In this part we want to find the biaxial strain in the (0001) plane at which the volume per atom of AcN (wurtzite) reaches 23.73 Å³, within 0.01 Å³. To answer this we ran calculations with LDA in the unnamed plane-wave code. The runs were limited to -0.75, 0, +0.75 and +1.5 %, so no other settings were available to us.

At +0.75 %, the result is 23.76 Å³. Our current value is too high. From physics we expect that stretching a crystal usually gives it more volume. Following that, we chose −0.75 %, and it gave 23.68 Å³. A linear estimate based on the last two runs gives about +0.19 %. We ran 0 %, as close to that as possible, and obtained 23.73 Å³. We stopped here, since this result is within the tolerance. In total the search took three runs.